At which biaxial strain in the (0001) plane does the strain normal to the plane of AlGaO3 (R-3) come to 0.5 %? The tolerance is 0.1 %. Runs are done with PBEsol+D3 in SIESTA 5.4.2. The choice is limited to -1.6, -0.8, +0.8 and +1.6 %. Runs at other settings are not possible.

The search starts at +0.8 %, which gives -0.5 %. The value so far is too low. It is known that a crystal that is stretched in a plane usually gets thinner across it. So the next setting is -0.8 %. It gives 0.5 %. This is close enough. The search is complete after two runs.